The goal is the biaxial strain in the (001) plane that brings the density of CoPt7 (Fm-3m) to 21.01 g/cm³, within 0.03 g/cm³. We calculate with LDA in the unnamed plane-wave code. A run is possible at -2, -1, 0, +1 and +2 %, and at no setting in between or beyond.

At 0 %, the first calculation yields 20.67 g/cm³.

The current value is too low, and stretching a crystal usually lowers its density. The search therefore continues with -2 %, where it finds 21.01 g/cm³.

With this result inside the tolerance, the search is complete.